## Finding a crystal with a given phonon-limited resistivity at 300 K among crystals of the Cu3Au type

Our task is to find, among 10 crystals of the Cu3Au type, a crystal with a phonon-limited resistivity at 300 K of 4.6 μΩ cm, within 0.4 μΩ cm. Each candidate is calculated in turn with PBEsol, using the unnamed plane-wave code.

Earlier calculations provide the Fermi velocity for each of the candidates, and we collect these values in the table that follows.

```
candidate  mean Fermi velocity (×10⁵ m/s)
LiAl3                                11.5
ScZr3                                 3.5
TiPd3                                 2.5
MgPd3                                 3.3
TaIr3                                 6.1
NiW3                                  5.5
AgMo3                                 6.3
TaRh3                                 5.4
HfRh3                                 4.4
MgAg3                                12.6
```

Within crystals of the Cu3Au type, earlier results show that a lower phonon-limited resistivity at 300 K is mostly found together with a higher Fermi velocity, and we let this guide the choice. For the first candidate, MgAg3, the phonon-limited resistivity at 300 K comes to 3.0 μΩ cm. To raise the result, a candidate with a lower Fermi velocity is selected: LiAl3 (11.5 ×10⁵ m/s), giving 4.8 μΩ cm. This crystal thus meets the target of 4.6 μΩ cm within the tolerance, and the search is complete after two runs.